At which biaxial strain in the (001) plane does the in-plane stress of AlB2PN2 (I-4m2) reach 9.14 GPa, within 1.00 GPa? I answer this with PBE calculations in VASP. I can only run the calculations at -2.4, -1.2, +1.2 and +2.4 %, so the answer must be picked from these settings.

At +1.2 %, the first result is 4.64 GPa.

With the value too low, I look at what we know: more stretching needs more tensile stress. This points me to +2.4 %, and that run gives 8.93 GPa. Close enough: the search finishes here, after two runs in total.